Setting the uniaxial stress of TiSi (Pnma) through the choice of strain along [010] under uniaxial stress

Using UPET with PET-OMat-S, we change the strain along [010] under uniaxial stress for TiSi (Pnma) until its uniaxial stress lies within 0.200 GPa of 0.970 GPa. Calculations are limited to the settings -1, -0.5, +0.5 and +1 %.

At −0.5 %, the first result is −0.982 GPa.

The value so far is too low. Since more stretching needs more tensile stress, the next setting is +0.5 %, which gives 0.923 GPa.

That meets the target 0.970 GPa within the tolerance. Search complete after two runs.